The question was at which strain along [100] under uniaxial stress the density of CoCu2Mo (Amm2) reaches 9.301 g/cm³, within 0.007 g/cm³. I answered it with SevenNet-0 calculations in SevenNet 0.13.0. Only 0, +1, +2 and +3 % are available as settings for these runs.

The first run, at +2 %, gave 9.220 g/cm³. With the current value too low, and given that stretching a crystal usually lowers its density, the sensible next step was +1 %. It produced 9.264 g/cm³.

The last two runs, joined by a straight line, point to roughly +0.2 %. I used 0 %, the closest available, and it gave 9.305 g/cm³. This lands close enough to the target of 9.301 g/cm³, and the search ended after three runs.

For reference, here are all of these runs in a table, in the order they were done.

\begin{tabular}{lr}
\hline
strain (\%) & density (g/cm³) \\
\hline
2 & 9.220 \\
1 & 9.264 \\
0 & 9.305 \\
\hline
\end{tabular}